For 9 crystals of space group Cm, PET-OMAD-S calculations in UPET 0.3.1 determine the minimum optical phonon frequency one crystal at a time until one matches 21.06 cm⁻¹ within 4.00 cm⁻¹.

Earlier calculations supply these values of the bulk modulus for the candidates:

```
candidate     bulk modulus (GPa)
W2MoSi4Ge2                   200
Zn3CdS4                       71
Sr4IBr7                       14
In6SbAs5                      51
AlGa2In2P5                    73
Mg3Cd5Te8                     38
Ga3In3Sb4As2                  47
Al4Sb2AsP                     61
Zr5HfC3N3                    232
```

Earlier results for crystals of space group Cm show that those with a higher bulk modulus mostly have a higher minimum optical phonon frequency. This guides the choice among the candidates.

We start with Zn3CdS4, whose minimum optical phonon frequency comes out as 50.89 cm⁻¹. The result exceeds the target. We pick Sr4IBr7, with a lower bulk modulus of 14 GPa, and obtain 11.81 cm⁻¹. A straight line through the last two results puts the target at a bulk modulus of about 27 GPa. Among the remaining candidates, Mg3Cd5Te8 comes nearest (38 GPa), and it gives 22.42 cm⁻¹. This crystal reaches the target of 21.06 cm⁻¹ within the tolerance, and the search stops.